**The biaxial strain in the (100) plane at which Li2CoRhO4 (C2/m) attains a given density**

The question is at which biaxial strain in the (100) plane the density of Li2CoRhO4 (C2/m) reaches 5.684 g/cm³, within 0.005 g/cm³. Calculations with PBE in Quantum ESPRESSO 7.5 answer it. No settings other than -1.5, -1, -0.5 and 0 % were accessible to the calculations.

The first run, at 0 %, gives 5.575 g/cm³. Since stretching a crystal usually lowers its density and the present value is too low, −0.5 % is the natural next setting. It yields 5.611 g/cm³. By a linear estimate from the last two runs, the target lies at about −1.51 %. The nearest setting, −1.5 %, yields 5.685 g/cm³. This is close enough to the target, and three runs suffice.